# A screen of crystals of space group Pmma for a chosen formation energy

Calculations with PBEsol in VASP 6.6.1, performed for one candidate at a time, were used to find which of 14 crystals of space group Pmma has a formation energy of -0.8846 eV/atom, within 0.1000 eV/atom. Below, the candidates are listed together with their mean nearest-neighbour distance, taken from earlier calculations.

```
candidate	mean nearest-neighbour distance (Å)
LaZrNO2	2.1432
Ti2SiGe	2.5764
TaVB4	1.9372
Fe2CoNi4Pd	2.4486
AuP2I	2.4568
LaTiNO2	2.0690
RuW	2.6752
Sc2AlInN4	2.1161
NbWCN	2.1497
CoMo	2.5606
LaHfNO2	2.1362
NbMoN2	2.1824
LaGeNO2	2.0447
FeRuSi4	2.3358
```

For crystals of space group Pmma, earlier results indicate that the formation energy is mostly higher where the mean nearest-neighbour distance is larger. This served as a guide in the search.

1. For RuW, the first candidate, the calculated formation energy is 0.0737 eV/atom.
2. With the value above the target, we turned to AuP2I, whose mean nearest-neighbour distance is smaller at 2.4568 Å, giving 0.0408 eV/atom.
3. Next, FeRuSi4 was chosen for its smaller mean nearest-neighbour distance of 2.3358 Å, since the previous value was too high. It yields -0.4780 eV/atom.
4. From the last two results, a straight line meets the target at a mean nearest-neighbour distance of roughly 2.2410 Å. Among those left, NbMoN2 is nearest with 2.1824 Å, and its result is -0.9477 eV/atom.

No other candidates were needed, because this crystal meets the target of -0.8846 eV/atom within the tolerance.